Tuning the Young's modulus of ZnSe (zinc blende) by share of Zn replaced by Cd

At which share of Zn replaced by Cd does the Young's modulus of ZnSe (zinc blende) reach 76.26 GPa, within 2.00 GPa? Calculations with PBEsol in VASP answer this. Calculations can be done at 0, 25, 50, 75 and 100 % and at no other setting.

At 25 %, the first run gives 63.96 GPa. With the value too low and the direction unknown after one run, the next run is at 75 %. It yields 48.89 GPa. Moving the other way, since the last step led away from the target, the next run at 0 % gives 76.07 GPa. The result lies close enough to 76.26 GPa, so the search stops after three runs.